Among 10 crystals that contain zinc, the one with a longitudinal speed of sound of 4.70 km/s, within 0.10 km/s, is sought. The longitudinal speed of sound is calculated with PET-OMat-S in UPET for one candidate at a time. Before the search, the mean atomic mass of each candidate is already available, as shown in the following table.

```
candidate     structure  mean atomic mass (u)
Zn2Hg6Te6SeS        R3m                 138.2
Mg3ZnSi2          Pn-3m                  32.4
ZnFe2Se4         spinel                  70.4
ZnAg2GeTe4          I-4                 108.0
Mg2Zn5CdSe8         R3m                  70.0
ZnTe                R3m                  96.5
LiZnPO4             I-4                  23.9
MgZn2CdS4          Amm2                  49.5
ZnHg2Se3             C2                 117.2
Zn5TeSe2S2        I-4m2                  67.7
```

For crystals that contain zinc, it is known from earlier results that a higher mean atomic mass is mostly accompanied by a lower longitudinal speed of sound. This trend is used to select the next candidate.

For ZnFe2Se4, the first candidate, the calculated longitudinal speed of sound is 4.13 km/s.

The last result falls short of the target. A candidate with a lower mean atomic mass is therefore calculated: MgZn2CdS4 (49.5 u), which yields 5.05 km/s.

A linear estimate from the last two results places the target near a mean atomic mass of 57.5 u. The closest remaining candidate is Zn5TeSe2S2, at 67.7 u, which yields 4.41 km/s.

The search was ended at this stage. According to the guiding rule and the values computed so far, a mean atomic mass between 49.5 u and 67.7 u would be required. None of the untried candidates has a mean atomic mass in that range. The closest value, 4.41 km/s, was obtained for Zn5TeSe2S2.